To determine the strain along [100] under uniaxial stress at which Ga2InAsP2 (Imm2) attains a transverse strain of −0.30 %, within 0.05 %, a series of PBE calculations was carried out in CP2K 2026.2. Calculations are available only at -2.4, -1.2, +1.2 and +2.4 %, so the search is confined to these settings.

The first calculation, at −1.2 %, gives 0.27 %.

It is known that a crystal that is stretched in one direction usually shrinks across it. As the result so far was too high, the search continued with +2.4 %, yielding −0.55 %.

The straight line connecting the two latest results crosses the target at about +1.3 %, and the nearest available choice, +1.2 %, gives −0.27 %.

This is close enough to the target of −0.30 %, and the search ended after three runs.